For Zn2CdO3 (Imm2), we look for the biaxial strain in the (001) plane that gives an in-plane stress of 1.077 GPa within 0.100 GPa, using PBEsol calculations in the unnamed code. The setup permits runs at -1.5, -0.75, +0.75 and +1.5 %. No intermediate or further settings enter the calculation.

We begin with a run at -0.75 %. It gives -0.588 GPa. So far the value is too low. We know that more stretching needs more tensile stress. The next run therefore uses +0.75 % and returns 0.547 GPa.

A linear estimate from the last two runs places the target near +1.45 %. We run at +1.5 %, the closest setting available, and obtain 1.058 GPa. The value falls within the tolerance. We stop the search.

We collect every run from the steps above in the following table, in the order of execution.

```
strain (%),in-plane stress (GPa)
-0.75,-0.588
0.75,0.547
1.5,1.058
```